There are 16 crystals of three elements to choose from. We want a density of 2.8 g/cm³, with a tolerance of 0.3 g/cm³. VASP 6.6.1 computes one candidate at a time with HSE06. For every candidate, the mean atomic mass is already known. It is listed below.

```
candidate              mean atomic mass (u)
Ga4SbAs3 (Pm)                            78
Sr2SnO4 (I4/mmm)                         51
NaCN (Pmmn)                              16
Li6Br3N (P-3m1)                          30
ZrSiO4 (I4_1/amd)                        31
Hf3SnO8 (I-42m)                          65
Ca5TeSe4 (I4/m)                          64
CaHfN2 (P4/nmm)                          62
HfPbO4 (I4_1md)                          75
Na3PSe4 (I-43m)                          52
GaSiO3 (P-31m)                           29
K2PtCl6 (Fm-3m)                          54
HfIrAs (half-Heusler)                   149
Ca4H3F5 (P-43m)                          22
Mg4SeO3 (Pm-3m)                          28
ZnIn2S4 (P-42m)                          60
```

For crystals of three elements, mean atomic masses and densities mostly rise together in earlier results. So a higher mean atomic mass points to a higher density. The choice follows this rule.

1. First candidate: Ga4SbAs3, with a density of 5.3 g/cm³.
2. The value is too high. We choose Na3PSe4, whose mean atomic mass is lower, at 52 u. It returns 3.5 g/cm³.
3. A linear estimate asks for a mean atomic mass of about 42 u. Of the remaining crystals, Sr2SnO4 is nearest, with 51 u. This gives 5.7 g/cm³.
4. Sr2SnO4 did not behave as expected. Its value moved away from the target. The mean atomic mass alone does not decide the result. We continue. Since the value is too high, Ca4H3F5 is tried next, having a lower mean atomic mass of 22 u. It yields 2.6 g/cm³.

The result meets 2.8 g/cm³. So this crystal is the answer.